We searched among 10 crystals that contain lead for one with an elastic constant C12 of 24.55 GPa, within 4.00 GPa, calculating the elastic constant C12 with AM05 in VASP for one candidate at a time.

Values of the mean nearest-neighbour distance for all candidates are available from earlier calculations and are listed below.

| candidate | mean nearest-neighbour distance (Å) |
|---|---|
| Sr2TiPbO6 (P4/mmm) | 2.149 |
| ZnWPb2O6 (Fm-3m) | 2.114 |
| Cd2PbSe2S (P-3m1) | 2.825 |
| PbS (wurtzite) | 2.867 |
| PbS (rock salt) | 2.961 |
| FeRu2Pb (Heusler) | 2.693 |
| Mg2Pb (antifluorite) | 2.977 |
| LiPd2Pb (Heusler) | 2.759 |
| SrPbO3 (cubic perovskite) | 2.309 |
| CsPbI3 (cubic perovskite) | 3.427 |

Earlier results for crystals that contain lead show that those with a larger mean nearest-neighbour distance mostly have a lower elastic constant C12, and this trend guided the choice among the candidates.

The initial calculation, for FeRu2Pb, gives 168.04 GPa. As the value lies above the target, the search continued with CsPbI3, which has a larger mean nearest-neighbour distance of 3.427 Å and gives 4.49 GPa. As the value lies below the target, the search continued with Mg2Pb, which has a smaller mean nearest-neighbour distance of 2.977 Å and gives 24.95 GPa. This candidate is accordingly the crystal in question, which brought the search to an end.